So we have 13 crystals of four elements to pick from. Target mean nearest-neighbour distance: 2.636 Å, tolerance 0.040 Å. Calculations are WC in Quantum ESPRESSO 7.5, one crystal at a time.

First, the mean atomic mass. We already have it for all of them:

| candidate | structure | mean atomic mass (u) |
|---|---|---|
| KNb4O5F | P4/mmm | 46 |
| AlInCu2O4 | P-3m1 | 42 |
| In4I2BrCl | Cm | 104 |
| ZnCdSeS | P3m1 | 72 |
| Nb4TlO5F | P4/mmm | 61 |
| AlCuAgPd | F-43m | 76 |
| CuAuSnBi | P3m1 | 147 |
| ScAlInN3 | P3m1 | 38 |
| AlGa3SbAs3 | P3m1 | 73 |
| KLiHgTe2 | I-4m2 | 100 |
| BaSbClO2 | Cmcm | 65 |
| YAgTeS | Pmm2 | 89 |
| GaInAsP | Pmm2 | 73 |

In crystals of four elements, earlier results link the two. A higher mean atomic mass mostly means a larger mean nearest-neighbour distance. We let that steer the choice. Let's begin with BaSbClO2. We get 2.428 Å. Below target. Next is YAgTeS, whose mean atomic mass is higher, at 89 u. We get 2.647 Å. That is close enough to 2.636 Å. We are done after two runs.